The search ran over 12 crystals of space group R-3m, looking for a mean nearest-neighbour distance of 2.1711 Å within 0.0400 Å. Candidates were calculated one after another with PBEsol in Quantum ESPRESSO 7.5. What we knew going in was the mean atomic mass of each candidate, shown below.

```
candidate,mean atomic mass (u)
CaSnS2,55.7
GaInTe2,109.9
Cu3Au,96.9
CaZn3O4,37.5
BiTe,168.3
NiCuRu2,81.1
GaInP2,61.6
AlAu,112.0
SnPb,163.0
ZnGeS2,50.5
K2ZnS2O6,27.6
PdRu,103.7
```

Earlier work on crystals of space group R-3m had shown that a higher mean atomic mass mostly meant a larger mean nearest-neighbour distance, so we chose accordingly.

Our first calculation was for PdRu and gave a mean nearest-neighbour distance of 2.6897 Å.

With the result above the target, we chose ZnGeS2, which had a lower mean atomic mass at 50.5 u, and got 2.5643 Å.

Since the result was above the target, we moved to a lower mean atomic mass and took K2ZnS2O6 (27.6 u), which gave 1.8382 Å.

Going by a straight line through the two latest results, we wanted a mean atomic mass near 38.1 u. That pointed to CaZn3O4, with 37.5 u, which gave 2.1775 Å.

That matched the target of 2.1711 Å, and the search ended after four runs.